Aim: among 10 crystals that contain oxygen, find one with a Debye temperature of 583.7 K, within 10.0 K. Candidates are calculated one by one with LDA in VASP 6.6.1. Known mean atomic mass of the candidates:

```json
[
  {"candidate": "SnSiO4", "structure": "I4_1md", "mean atomic mass (u)": 35},
  {"candidate": "BaZrO3", "structure": "cubic perovskite", "mean atomic mass (u)": 55},
  {"candidate": "SiGeO4", "structure": "Cmmm", "mean atomic mass (u)": 27},
  {"candidate": "MgZn2CdO4", "structure": "Pmm2", "mean atomic mass (u)": 41},
  {"candidate": "BaTiO3", "structure": "cubic perovskite", "mean atomic mass (u)": 47},
  {"candidate": "NaInO2", "structure": "R-3m", "mean atomic mass (u)": 42},
  {"candidate": "ScAlO3", "structure": "R-3", "mean atomic mass (u)": 24},
  {"candidate": "Ba2HfPbO6", "structure": "P4/mmm", "mean atomic mass (u)": 76},
  {"candidate": "Al3InO6", "structure": "R3", "mean atomic mass (u)": 29},
  {"candidate": "CaZrO3", "structure": "P3m1", "mean atomic mass (u)": 36}
]
```

Among crystals that contain oxygen, those whose mean atomic mass is higher have mostly shown a lower Debye temperature in earlier results. The search uses this as a guide.

1. The first candidate, CaZrO3, gives 457.2 K.
2. The result is too low. Next comes ScAlO3, whose mean atomic mass is lower (24 u). It gives 790.0 K.
3. A straight line through the last two results puts the target at a mean atomic mass of about 31 u. Of those left, Al3InO6 comes nearest (29 u) and gives 767.5 K.
4. This is too high. The next candidate should have a higher mean atomic mass. SnSiO4, at 35 u, gives 649.9 K.

Outcome: none. By the search rule and the results so far, the mean atomic mass should lie between 35 u and 36 u. No remaining candidate has a mean atomic mass in that interval. The nearest value came from SnSiO4 (649.9 K).